Screening crystals that contain arsenic for a target Debye temperature

Among 9 crystals that contain arsenic, a crystal with a Debye temperature of 344 K, within 6 K, is sought. The candidates are calculated individually with PET-OMAD-S in UPET.

The volume per atom of each candidate is known from earlier calculations and is listed below.

| candidate | volume per atom (Å³) |
|---|---|
| Al4Sb2AsP (Pmm2) | 25.140 |
| Al4Ga3InAs2P6 (Cm) | 21.522 |
| TaNbAs2 (R-3m) | 17.814 |
| AlGaInAs3 (Cm) | 24.494 |
| Al2InSbAs2 (Imm2) | 26.361 |
| Al4AsPN2 (P-42m) | 15.233 |
| AlIn3As2P2 (R3m) | 25.438 |
| Zn4SiPb3As8 (C2) | 24.983 |
| MgSnAs2 (P3m1) | 27.618 |

Earlier results for crystals that contain arsenic show that those with a larger volume per atom mostly have a lower Debye temperature. This relation guides the choice of the next candidate.

1. The first result, for AlIn3As2P2, is 280 K.
2. Being too low, the last result points to a smaller volume per atom. AlGaInAs3, with 24.494 Å³, is calculated next and gives 284 K.
3. Since the value falls short of the target, the next candidate has a smaller volume per atom. This is Al4Ga3InAs2P6 (21.522 Å³), which yields 384 K.

Result: no crystal found. Judging by the results so far and the rule that guided the search, the volume per atom of the sought crystal is expected to lie between 21.522 Å³ and 24.494 Å³. No untried candidate lies in this interval. The closest result was 384 K, for Al4Ga3InAs2P6.